# Finding the pressure at which In2SbP (R3m) reaches a given lattice parameter a

We want to find the pressure that brings the lattice parameter a of In2SbP (R3m) to 4.21 Å, with a tolerance of 0.01 Å, using PBEsol calculations in VASP. Only the settings 0, 2, 4 and 8 GPa are open to calculation, so the search proceeds over this list alone.

Our first run is made at 0 GPa, and it gives 4.38 Å. So far the value is too high. Since pressure usually shortens the lattice parameters, the next setting should lie on the side that corrects this, and we therefore try 2 GPa, which gives 4.32 Å. A straight line through the last two runs reaches the target at about 5.7 GPa. The nearest available setting is 4 GPa, and it gives 4.28 Å. A linear estimate from the last two points puts the target at roughly 7.5 GPa, so the next run is at 8 GPa, the nearest setting we can use. It yields 4.20 Å. That is close enough to 4.21 Å to meet the tolerance, and the search is therefore finished.